# Which of the crystals that contain aluminium has the formation energy we want?

There are 15 crystals that contain aluminium to choose from, and the target is a formation energy of −0.5266 eV/atom, within 0.0300 eV/atom. Each candidate gets its own r2SCAN calculation in VASP 6.6.1. Earlier calculations already give the mean nearest-neighbour distance of each candidate, as the table shows.

```
candidate,mean nearest-neighbour distance (Å)
Al2Ga2InAs5 (Cm),2.47
AlGaIn2As4 (P-4m2),2.52
AlSb (NiAs type),2.86
ScAlInN3 (P-3m1),2.18
AlIn4As5 (I-4m2),2.59
Al3P2N (P3m1),2.13
Al2CoRu (P4/mmm),2.51
Zr3HfAl12 (Amm2),2.82
TiAl3C3 (P6_3/mmc),2.03
Al2CuAuS4 (I-4),2.30
Lu5YAl2N2 (I4/mmm),2.51
AlAgSe2 (R3m),2.41
Mn4Al5Co (P4/mmm),2.57
TiNbAl5Mo (P4/mmm),2.77
Al2AgAuO4 (P-6m2),1.97
```

Guided by earlier results for crystals that contain aluminium, the search relies on the finding that those with a larger mean nearest-neighbour distance mostly show a higher formation energy. First up is Lu5YAl2N2, with a result of −1.0729 eV/atom. Below the target, then. Next in line is Zr3HfAl12, chosen for its larger mean nearest-neighbour distance of 2.82 Å, and it gives −0.5099 eV/atom. This crystal fits, and the search ends here.